The target was a volume per atom of 12.629 Å³ for CoNiPt2 (Cmmm), within 0.009 Å³, reached by varying the biaxial strain in the (010) plane. The calculations used EAM in LAMMPS. Runs were possible only at -2, -1, 0, +1 and +2 %.

At -1 %, the first run gave 12.699 Å³.

The last value came out too high. As stretching a crystal usually gives it more volume, the appropriate side was clear, and -2 % produced 12.634 Å³.

That met the target of 12.629 Å³ within the tolerance, which closed the search.